Crystals that contain germanium with a prescribed band gap

Task: find, among 13 crystals that contain germanium, a crystal whose band gap is 1.3 eV (tolerance 0.1 eV). Method: GLLB-SC, program: GPAW 26.7.0, one candidate per run. The geometries come from an earlier relaxation with rev-vdW-DF2. For each candidate, the mean atomic mass is already available:

```
candidate             mean atomic mass (u)
GeSnBi2Sb2Te8 (C2/m)                 133.8
GeSnTeSe (Pmc2_1)                     99.5
Ge8Te3SeS4 (Cm)                       73.2
GeBiSbTe4 (R3m)                      130.5
GeSn3O4 (C2/m)                        61.6
Ge2SeS (Cc)                           64.1
Ge4Te3S (Pm)                          88.2
Ge4TeSeS2 (Pc)                        70.2
Ge3SnTeSe3 (Pm)                       87.6
Ge2BiSb3Te8 (Cm)                     124.3
GeBiSbTe4 (P2_1/m)                   130.5
ScGe2SbS5 (P3m1)                      52.5
Ge2SbAsTe5 (P3m1)                    108.9
```

Within crystals that contain germanium, earlier results show that candidates with a higher mean atomic mass mostly have a smaller band gap. The next candidate is chosen accordingly. First candidate: Ge3SnTeSe3, with 1.0 eV. Too low. Next is a crystal with a lower mean atomic mass, namely Ge8Te3SeS4 (73.2 u), which gives 0.8 eV. Against expectation, Ge8Te3SeS4 moved the result away from the target. The mean atomic mass alone does not determine the outcome. The search goes on. Since the value is below the target, we move to a lower mean atomic mass and take ScGe2SbS5, whose mean atomic mass is 52.5 u. The result is 1.2 eV. This crystal meets the target 1.3 eV within the tolerance, so it is the one sought. The search ends after three runs.